The question is which biaxial strain in the (010) plane brings the mean nearest-neighbour distance of WMoN2 (Pmm2) to 2.1518 Å, within 0.0005 Å. It is answered by LDA calculations carried out with Quantum ESPRESSO. Runs are available at -1, -0.5, 0, +0.5 and +1 % and at no intermediate or further settings.

A first run at 0 % results in 2.1493 Å. It is known that stretching a crystal usually moves its atoms apart. With the current value too low, this points to +0.5 % as the next setting. The run gave 2.1519 Å. This meets the target within the tolerance. The search stops here, with two runs made in total. The interpolated setting that gives exactly 2.1518 Å is about +0.481 %.